## Screening films with (110) faces by ionisation energy

We search 13 films with (110) faces for an ionisation energy of 8.224 eV, within 0.090 eV. Candidates are calculated one by one with PBE in GPAW. All crystal structures had been relaxed with r2SCAN before these calculations.

Earlier calculations give the band gap of each candidate:

| candidate | crystal structure | film | band gap (eV) |
|---|---|---|---|
| CdO(110) | zinc blende | 5.4 Å | 0.8 |
| K2SiF6(110) | Fm-3m | 8.6 Å | 6.8 |
| Ag4WO4(110) | I4/mmm | 9.9 Å | 1.0 |
| AlSb(110) | zinc blende | 13.1 Å | 0.7 |
| Si3Sn(110) | C2/m | 11.6 Å, H-capped | 1.2 |
| ScN(110) | zinc blende | 8.6 Å | 1.4 |
| PbSe(110) | rock salt | 13.2 Å | 0.9 |
| Cd2Sn3O8(110) | C2/m | 10.9 Å | 1.0 |
| Al2SbAs(110) | – | 9 Å, As at the surface | 0.9 |
| SnPbO3(110) | Cmcm | 12.4 Å | 1.7 |
| CdSiBi2(110) | I-42d | 4.6 Å | 0.4 |
| CdS(110) | zinc blende | 12.4 Å | 1.5 |
| AlN(110) | zinc blende | 10.8 Å | 2.6 |

Earlier results for films with (110) faces link the two properties: a larger band gap usually means a higher ionisation energy. We use this to choose.

First comes Al2SbAs(110), with a result of 5.000 eV. The value is too low. Next comes K2SiF6(110), whose band gap is larger, at 6.8 eV. It gives 8.229 eV. This is the crystal we looked for.